Calculations with PBE+D3(BJ) in VASP seek the strain along [11-20] under uniaxial stress at which the uniaxial stress of TaWSe4 (P-6m2) equals 2.301 GPa, within 0.200 GPa. The possible settings are -1.5, -0.75, +0.75 and +1.5 %. Values between them were not calculated.

A first calculation at −1.5 % yields −2.544 GPa. The result so far was too low. Since more stretching needs more tensile stress, the next run used −0.75 %. It gave −1.234 GPa. A linear estimate from the last two runs puts the target near +1.27 %. The closest setting is +1.5 %, which gives 2.264 GPa. The value is within the tolerance of the target, so the search stopped.

The runs are collected in the table below. They are listed in the order in which they were carried out.

| strain (%) | uniaxial stress (GPa) |
|---|---|
| −1.5 | −2.544 |
| −0.75 | −1.234 |
| 1.5 | 2.264 |